Our goal was a mean nearest-neighbour distance of 2.584 Å, within 0.001 Å, for ZrHf3Se4S4 (P3m1). The question was which biaxial strain in the (0001) plane gave this, and we found out by calculation with PET-OMat-S+D3(BJ) in UPET. We restricted ourselves to 0, +0.8, +1.6 and +2.4 %, because no calculations could be carried out at any other setting.

We started at +1.6 % and got 2.594 Å. We were too high at this stage. Since stretching a crystal usually moves its atoms apart, we moved to 0 %, on the side that should correct this. That run gave 2.583 Å. That result fell within the tolerance of the target, and we ended the search after two runs. If we interpolated between our runs, exactly 2.584 Å would come at about +0.145 %.